Strain along [001] under uniaxial stress as a control on the uniaxial stress of MgSc4ZnO8 (F-43m)

My aim in this section is to find the strain along [001] under uniaxial stress at which MgSc4ZnO8 (F-43m) attains a uniaxial stress of 1.68 GPa, to within 0.30 GPa. The calculations were done with SevenNet-l3i5, using SevenNet. Calculations are available only at the following settings: -2.4, -1.2, +1.2 and +2.4 %.

The first run, at -2.4 %, gives -3.18 GPa.

It is known that more stretching needs more tensile stress. With the current value too low, this points me towards +1.2 %, where the result is 1.68 GPa. The result falls within the tolerance, and two runs were enough to reach it.